Locating the strain along [110] under uniaxial stress that yields a desired volume per atom for TiNbPb2O6 (P4/mmm)

The aim is a volume per atom of 12.53 Å³ (tolerance 0.01 Å³) for TiNbPb2O6 (P4/mmm), to be reached by varying the strain along [110] under uniaxial stress. Calculations use PBEsol in Quantum ESPRESSO. No setting other than -4.5, -3, -1.5 and 0 % can be sampled.

At 0 %, the initial calculation yields 12.64 Å³.

The value obtained so far is too high. It is known that stretching a crystal usually gives it more volume, so the search moves to -1.5 % and obtains 12.59 Å³.

From a straight line through the last two runs, the target lies near -3.3 %. Running at the nearest setting, -3 %, yields 12.53 Å³.

After three runs, -3 % satisfies the target with a value of 12.53 Å³.